Adjusting biaxial strain in the (0001) plane to reach a target mean nearest-neighbour distance in Al2AsP (R3m)

At which biaxial strain in the (0001) plane does Al2AsP (R3m) have a mean nearest-neighbour distance of 2.4135 Å, to within 0.0010 Å? Calculations with PBEsol in VASP 6.6.1 are used to answer this. Runs are possible only at the following settings: 0, +1.2, +2.4 and +3.6 %.

The search begins at +1.2 %, which gives 2.4026 Å. At present the value is too low. Physics tells us that stretching a crystal usually moves its atoms apart, so +2.4 % comes next. Its result is 2.4107 Å. The last change moved toward the target without reaching it, and +3.6 %, further on, gives 2.4165 Å. No available setting gives a result within the tolerance. The target 2.4135 Å falls between the results for +2.4 % and +3.6 %, two neighbours, and +2.4 % comes closest at 2.4107 Å. Interpolating in a straight line gives about +3.0 %.